The task is to find, among 10 crystals of three elements, a crystal with a band gap of 5.034 eV, to within 0.200 eV. Each candidate is calculated separately with PBE0 in VASP. Before these calculations, each structure had been relaxed with r2SCAN.

We start from what is known. The following table lists the mean atomic mass of each candidate.

| candidate | structure | mean atomic mass (u) |
|---|---|---|
| Yb2Ti2O7 | Fd-3m | 50 |
| HfSnO4 | Cm | 60 |
| ScAsO4 | I4_1/amd | 31 |
| CdHg4Se5 | Imm2 | 131 |
| MgCdO2 | Pm | 42 |
| Cd2TeSe | R3m | 108 |
| GaInSb2 | R3m | 107 |
| WMo2O9 | Cmmm | 43 |
| Mg4IBr7 | Cm | 65 |
| GaB3P4 | Cm | 28 |

In earlier results for crystals of three elements, crystals with a higher mean atomic mass mostly show a smaller band gap. The choice of candidate follows this trend.

1. We start the search with Mg4IBr7 and obtain 4.729 eV.
2. The result falls short of the target. So we look for a lower mean atomic mass and take HfSnO4, with 60 u. Its result is 5.043 eV.

We are now within the tolerance, so this is the crystal the search was meant to find.